At which pressure does the lattice parameter b of Ni3PtSi2Ge2 (Pm) come to 3.508 Å, within 0.002 Å? We answer this with SevenNet-l3i5 runs in SevenNet 0.13.0. We can run the calculations only at 0, 1.5, 3 and 6 GPa.

We begin with 6 GPa, which yields 3.486 Å. We know that pressure usually shortens the lattice parameters. With the value too low, the next setting is 3 GPa, and it returns 3.501 Å.

From the last two runs a straight line gives roughly 1.6 GPa. We take 1.5 GPa as the nearest setting. Result: 3.509 Å. That is within the tolerance. The search takes three runs in total.

All runs so far appear here in order:

\begin{tabular}{lr}
\hline
pressure (GPa) & b (Å) \\
\hline
6 & 3.486 \\
3 & 3.501 \\
1.5 & 3.509 \\
\hline
\end{tabular}